At what biaxial strain in the (001) plane does the band gap of Zr2SO3 (Pmm2) reach 1.86 eV, within 0.01 eV? We answer this with calculations using PBE in SIESTA 5.4.2. Only the following settings are available for runs: -2, -1, 0, +1 and +2 %.

We begin at 0 % and obtain 1.75 eV. Too low, but a single point says nothing about the slope. We therefore run at −2 %, which gives 1.53 eV. From a straight line through the last two points we estimate +1.0 %. The closest setting available is +1 %, giving 1.86 eV. We have reached the target of 1.86 eV within the tolerance, which ends the search.